# SiGe (zinc blende): search over strain along [110] under uniaxial stress for a target minimum direct gap

Using PBEsol+SOC in GPAW, I vary the strain along [110] under uniaxial stress until the minimum direct gap of SiGe (zinc blende) is 1.591 eV to within 0.004 eV. The structures are not relaxed at this level. I took them from an r2SCAN relaxation done beforehand. Runs are possible at -0.5, 0, +0.5 and +1 % and at no other setting.

Starting at +0.5 %, I get 1.541 eV. Too low. With a single point I cannot tell the direction, so I tried +1 % as well and got 1.484 eV. The linear estimate from the last two runs is about +0.06 %. I used 0 %, the closest setting, and got 1.592 eV. This is within tolerance, so the search ends after three runs.